The goal is to find the pressure at which the lattice parameter a for Ca3Ga (Fm-3m) comes to 7.7343 Å, within 0.0200 Å. I ran BLYP calculations in VASP at several settings. The calculations can only be done at 0, 2, 4 and 6 GPa. Any answer has to come from that set.

The first setting tried is 0 GPa, which gives 7.9478 Å. The value so far is too high. Since pressure usually shortens the lattice parameters, the next setting to try is 4 GPa, which gave 7.5897 Å. Going by a straight line through the previous two points, the target should be near 2.4 GPa. At 2 GPa, the nearest setting on offer, the result is 7.7434 Å. That's within the tolerance, so the search is done.